Picking one of the crystals of four elements by its volume per atom

The goal is to find which of 9 crystals of four elements has a volume per atom of 13.37 Å³, within 0.60 Å³. The volume per atom is calculated with PBE in VASP 6.6.1, one candidate at a time. The following table gives the mean atomic mass of each candidate, which is already known.

```json
[
  {"candidate": "Mg2CdPI3", "structure": "P4/mmm", "mean atomic mass (u)": 81.81},
  {"candidate": "ZrHfPb2O6", "structure": "Fm-3m", "mean atomic mass (u)": 78.01},
  {"candidate": "CsSrICl2", "structure": "P4mm", "mean atomic mass (u)": 83.67},
  {"candidate": "Zn2CdTe2Se", "structure": "P3m1", "mean atomic mass (u)": 96.22},
  {"candidate": "WSi2GeO8", "structure": "P3m1", "mean atomic mass (u)": 36.72},
  {"candidate": "SrZrNb2O8", "structure": "C2", "mean atomic mass (u)": 41.05},
  {"candidate": "LaFeNi8Ge4", "structure": "Fmm2", "mean atomic mass (u)": 68.20},
  {"candidate": "Tb3Cr4Ni9C2", "structure": "P6/mmm", "mean atomic mass (u)": 68.72},
  {"candidate": "Rb6AlGaO6", "structure": "Cm", "mean atomic mass (u)": 50.39}
]
```

The choice of candidate follows earlier results. For crystals of four elements, the mean atomic mass and the volume per atom mostly rise together.

The first candidate is ZrHfPb2O6. Its volume per atom comes out as 14.50 Å³. The last result is above the target. So I looked for a lower mean atomic mass. Tb3Cr4Ni9C2 has a mean atomic mass of 68.72 u and gives 13.57 Å³. The result lies within the tolerance. This crystal is the answer, found after two runs.